Matching a target volume per atom among crystals that contain gold

The target was a volume per atom of 16.99 Å³, within 0.50 Å³, among 13 crystals that contain gold. Each candidate was calculated separately with r2SCAN+D3(BJ) in VASP.

Each candidate was listed with its mean atomic mass, which was known beforehand.

```json
[
  {"candidate": "AuSbF4", "structure": "Cmmm", "mean atomic mass (u)": 66},
  {"candidate": "LiAuCl2", "structure": "R-3m", "mean atomic mass (u)": 69},
  {"candidate": "InAuF4", "structure": "Cmmm", "mean atomic mass (u)": 65},
  {"candidate": "Ag3Au", "structure": "Cu3Au type", "mean atomic mass (u)": 130},
  {"candidate": "BaAl2AuGe", "structure": "I4mm", "mean atomic mass (u)": 92},
  {"candidate": "AgAuS2", "structure": "C2/m", "mean atomic mass (u)": 92},
  {"candidate": "GaAuTeSe", "structure": "R3m", "mean atomic mass (u)": 118},
  {"candidate": "AlAuO2", "structure": "P4/mmm", "mean atomic mass (u)": 64},
  {"candidate": "AuBr", "structure": "P4_2/ncm", "mean atomic mass (u)": 138},
  {"candidate": "AlAuIN", "structure": "R3m", "mean atomic mass (u)": 91},
  {"candidate": "Cs2AgAuO2", "structure": "C2/m", "mean atomic mass (u)": 100},
  {"candidate": "In2Au", "structure": "antifluorite", "mean atomic mass (u)": 142},
  {"candidate": "Rb2KAu3Sb2", "structure": "R-3m", "mean atomic mass (u)": 131}
]
```

Earlier results for crystals that contain gold had shown that those with a higher mean atomic mass mostly had a larger volume per atom. This guided the choice of candidates.

1. The first candidate was LiAuCl2, with a volume per atom of 18.65 Å³.
2. The result exceeded the target, and InAuF4, whose mean atomic mass was 65 u, was chosen for its lower mean atomic mass. It gave 16.70 Å³.

This crystal was the one sought, and no further candidates were examined.